### Screening crystals of space group Imm2 by formation energy

Which of 12 crystals of space group Imm2 has a formation energy of -0.69 eV/atom, within 0.05 eV/atom? Formation energy is calculated one candidate at a time with MACE-MPA-0+D3(BJ) in MACE. Each candidate already has a calculated mean nearest-neighbour distance, listed below.

```
candidate   mean nearest-neighbour distance (Å)
Al3PN2                                    1.977
TaNbN2                                    2.210
YScAlN3                                   2.147
TaNbP2                                    2.488
WMoTeS3                                   2.462
AlGa2As2P                                 2.410
ScGa2N3                                   1.972
YScGaN3                                   2.191
YScInN3                                   2.292
AlGa2SbAs2                                2.495
ZrSiO4                                    1.712
Ag2Bi2SO3                                 2.294
```

Earlier results for crystals of space group Imm2 show that those with a larger mean nearest-neighbour distance mostly have a higher formation energy. This guides the choice.

Run 1 is Al3PN2, with formation energy at -1.09 eV/atom.

The result is too low, so YScAlN3 follows, its mean nearest-neighbour distance larger at 2.147 Å. Result -1.59 eV/atom.

YScAlN3 moved away from the target, against the rule of thumb, so mean nearest-neighbour distance is not all that counts. The search continues. Since the result is too low, WMoTeS3 comes next. Its mean nearest-neighbour distance of 2.462 Å is larger. The calculation gives -0.71 eV/atom.

This is the crystal sought, found after three runs.